Finding the biaxial strain in the (110) plane that gives InAgSe2 (I-42d) the wanted volume per atom

To find the biaxial strain in the (110) plane that brings the volume per atom of InAgSe2 (I-42d) to 27.288 Å³, within a tolerance of 0.020 Å³, a sequence of OFR2 calculations was run with VASP 6.6.1. In practice this question can only be addressed at -0.5, 0, +0.5 and +1 %, since these are the only settings at which runs are possible.

At 0 %, the initial calculation yields 27.419 Å³. The result so far was too high, and since stretching a crystal usually gives it more volume, the next run used -0.5 %, which gave 27.297 Å³. With 27.297 Å³ at -0.5 %, the target of 27.288 Å³ is met after two runs.